At what biaxial strain in the (001) plane does the strain normal to the plane of Zr3HfO8 (P-4m2) reach 0.556 %, within 0.080 %? We answer this with SevenNet-0 calculations in SevenNet. The settings open to us are limited to -1.5, -0.75, +0.75 and +1.5 %.

The run at +1.5 % comes out at -0.664 %. A crystal that is stretched in a plane usually gets thinner across it, as is well established. With the value too low, the search moves to -0.75 % and obtains 0.388 %.

Right direction, not far enough: the run at -1.5 % yields 0.775 %. 0.556 % falls between the results for -1.5 % and -0.75 %, two adjacent settings, but neither result is within the tolerance, so no setting qualifies. The best is -0.75 %, with 0.388 %. A straight line between them meets the target at roughly -1.08 %.